The question is which pressure gives AlRh (CsCl type) a longitudinal speed of sound of 6.266 km/s, with a tolerance of 0.020 km/s. PET-OMAD-S calculations in UPET settle it. Runs are restricted to 0, 1.5, 3 and 6 GPa, and the search is confined to these settings.

The first run, at 3 GPa, gives 6.410 km/s. That is too high, and one run does not show which way to go, so a second run follows at 1.5 GPa. It gives 6.334 km/s. The last two runs, joined by a straight line, point to about 0.2 GPa. At 0 GPa, the nearest available setting, the result is 6.257 km/s. That result is within the tolerance, and the search stops after three runs.